Using SevenNet with SevenNet-l3i5+D3(BJ), we screen 9 crystals that contain zinc one by one for a mean nearest-neighbour distance of 2.0518 Å within 0.0300 Å.

Known values of mean atomic mass for all candidates are given below.

\begin{tabular}{lr}
\hline
candidate & mean atomic mass (u) \\
\hline
ZnSiN2 (R3m) & 30.37 \\
MgZn2O3 (Cmc2\_1) & 33.84 \\
Zn2GePbP4 (I-4) & 66.81 \\
ZnCdTeSe (R3m) & 96.09 \\
Mg3Zn2CdTe6 (Cm) & 90.14 \\
ZnO (wurtzite) & 40.69 \\
MgZn3O4 (Cm) & 35.56 \\
MgZn3Te4 (Cm) & 91.36 \\
Mg3ZnO4 (P4/mmm) & 25.29 \\
\hline
\end{tabular}

Earlier results for crystals that contain zinc show that a higher mean atomic mass mostly goes with a larger mean nearest-neighbour distance, which guides the choice.

ZnCdTeSe is tried first, with a mean nearest-neighbour distance of 2.5577 Å. The value is too high. Zn2GePbP4, with a lower mean atomic mass (66.81 u), gives 2.3781 Å. This is too high, so a crystal with a lower mean atomic mass follows: ZnO (40.69 u), giving 1.9893 Å. No untried candidate has a mean atomic mass between 40.69 u and 66.81 u, the interval implied by the results so far and by the rule guiding the search. The search therefore ends without a match. The closest result is 1.9893 Å, for ZnO.